The target here is a uniaxial stress of 1.7 GPa for TiSi2O6 (C222), accepted within 0.2 GPa. Runs at different values of the strain along [100] under uniaxial stress are calculated with PBEsol in Quantum ESPRESSO until one meets it. The set of settings for which runs can be carried out is fixed to -2, -1, +1 and +2 %.

The search starts at -1 %, where the result is -1.0 GPa.

So far the value is too low. It is known that more stretching needs more tensile stress, and this points to +1 % as the next setting. The run there returns 1.1 GPa.

A straight line through the last two runs reaches the target at about +1.6 %. The nearest available setting is +2 %, which gives 2.1 GPa.

Since +1 % and +2 % are neighbours among the available settings and their results bracket 1.7 GPa without either being within the tolerance, no setting satisfies the search. The best available is +2 %, at 2.1 GPa. Linear interpolation gives about +1.6 % for the target.

For reference, the following table gives each run in sequence, as it was performed.

| strain (%) | uniaxial stress (GPa) |
|---|---|
| -1 | -1.0 |
| 1 | 1.1 |
| 2 | 2.1 |